Using MACE-MPA-0 in MACE, we calculate the elastic constant C44 of 13 crystals that contain oxygen one by one until a value of 107 GPa, within 4 GPa, is found. The following table lists the formation energy of the candidates, taken from earlier calculations.

```
candidate           formation energy (eV/atom)
LiCdPO4 (I-4)                           −2.205
CaHfAl2O6 (P4/mmm)                      −3.041
BaGe2PbO6 (P4/mmm)                      −1.825
LaYCO (R3m)                             −1.686
CaLi2SiO4 (P3_121)                      −2.817
YGaO3 (R32)                             −2.718
InSb2BrO4 (P4/mmm)                      −1.480
ZrTi2Pb3O9 (P-3m1)                      −2.476
SrCaO2 (R-3m)                           −2.947
Ba2NbAlO6 (P4/mmm)                      −2.963
AlGaCu2O4 (P-3m1)                       −1.827
AlGa3Cu4O8 (P-3m1)                      −1.644
NaLi6BiO6 (R-3m)                        −1.768
```

For crystals that contain oxygen, earlier results indicate that the elastic constant C44 is mostly lower where the formation energy is higher. This trend guides the search. As the first candidate, LaYCO has an elastic constant C44 of 70 GPa. This is below the target, so a crystal with a lower formation energy is next: LiCdPO4, with −2.205 eV/atom. It gives 28 GPa. The value for LiCdPO4 lies further from the target than expected from the formation energy. This shows that the formation energy is not all that counts. The search proceeds. To raise the result, we select CaHfAl2O6, with a lower formation energy of −3.041 eV/atom. Its value is 121 GPa. Drawing a straight line through the last two points gives a formation energy of about −2.915 eV/atom for the target. SrCaO2, with −2.947 eV/atom, is the nearest of those left and gives 63 GPa. Linear estimation from the last two results points to a formation energy of about −3.018 eV/atom. We take Ba2NbAlO6, whose formation energy of −2.963 eV/atom is the closest available, and obtain 107 GPa. This crystal meets the target, and no further candidates are examined.